Finding the biaxial strain in its plane that gives ReMoSe2S2 (single layer) its desired film height

Calculations with PET-OMat-S, performed in UPET, are used to locate the biaxial strain in its plane at which ReMoSe2S2 (single layer) has a film height of 3.491 Å, within 0.004 Å. Within this study, a crystal can be computed at -1.6, -0.8, 0, +0.8 and +1.6 % only.

Starting at 0 % gives a value of 3.470 Å. The value falls short of the target. Since one point alone gives no direction, a further run follows at +0.8 %, yielding 3.446 Å. A straight line through the last two runs reaches the target at about -0.70 %. The nearest available setting is -0.8 %, which gives 3.493 Å. With this result inside the tolerance, the search is complete after three runs.